### A screen of sulfur-doped crystals that contain arsenic for a desired substitution energy

Calculations with PBE in the unnamed code are used to search 11 sulfur-doped crystals that contain arsenic for one whose substitution energy comes to −1.3 eV, allowing a deviation of 0.1 eV, with one candidate calculated at a time. The table below gives the distance to the site's neighbours of the candidates, taken from earlier calculations.

```
candidate  crystal structure                     defect  mean distance to neighbours (Å)
In4As2PN                  Cm  S-doped, cell of 32 atoms                             2.72
Ga2SbAs                  R3m  S-doped, cell of 28 atoms                             2.57
Ga4Sb2AsP                 Pm  S-doped, cell of 32 atoms                             2.53
Al7As5P2                 R3m  S-doped, cell of 42 atoms                             2.46
Rb3As               P6_3/mmc  S-doped, cell of 24 atoms                             3.85
Al2SbAs                   Cm  S-doped, cell of 24 atoms                             2.55
Nb4AsP3                   Cc  S-doped, cell of 32 atoms                             2.56
AlGa5As6                  R3  S-doped, cell of 24 atoms                             2.50
In2AsP                 P-4m2  S-doped, cell of 32 atoms                             2.68
Ga7Sb6As                 R3m  S-doped, cell of 42 atoms                             2.56
SrCu4As2                R-3m  S-doped, cell of 28 atoms                             2.43
```

The choice of candidates is guided by earlier results for sulfur-doped crystals that contain arsenic, in which the substitution energy is mostly lower where the distance to the site's neighbours is larger.

The first candidate is S-doped SrCu4As2, and its substitution energy is calculated to be −0.2 eV. The result is too high, so a candidate with a larger distance to the site's neighbours is needed, and S-doped In2AsP, at 2.68 Å, gives 0.0 eV. This result for S-doped In2AsP departs from the expected trend and moves away from the target, a sign that other factors besides the distance to the site's neighbours play a part. The search is therefore continued. Because the value exceeds the target, S-doped Rb3As is tried next, since its distance to the site's neighbours of 3.85 Å is larger. It returns −1.3 eV. It follows that this is the crystal being looked for, found after three runs.